### Screening crystals that contain gallium by longitudinal speed of sound

The search covers 13 crystals that contain gallium and seeks a longitudinal speed of sound of 6.0 km/s, within 0.1 km/s, using PBE+D3 in SIESTA 5.4.2 for one candidate after another.

The following table lists the mean atomic mass of each candidate, which is already known.

```
candidate           mean atomic mass (u)
AlGa2InO6 (R3)                     37.72
AlGaSbAs (P3m1)                    73.35
GaN (wurtzite)                     41.87
Ga3SbAs2 (I-4m2)                   80.13
LiGaTe2 (I-42d)                    82.97
Al3GaSb4 (P-43m)                   79.71
GaP (zinc blende)                  50.35
Ga2CdTe4 (I-4)                    108.89
Ga4AsP3 (P-43m)                    55.84
GaInP2 (P-4m2)                     61.62
AlGaSbP (P3m1)                     62.36
Ga2CdS4 (I-4)                      54.30
GaSb (zinc blende)                 95.74
```

Among crystals that contain gallium, a higher mean atomic mass mostly goes with a lower longitudinal speed of sound, according to earlier results. The search uses this to choose candidates. The search starts with AlGaSbP, whose longitudinal speed of sound comes out at 5.2 km/s. The value is too low, so GaP, with a lower mean atomic mass of 50.35 u, comes next and gives 6.0 km/s. This crystal meets the target of 6.0 km/s, so no further candidate follows.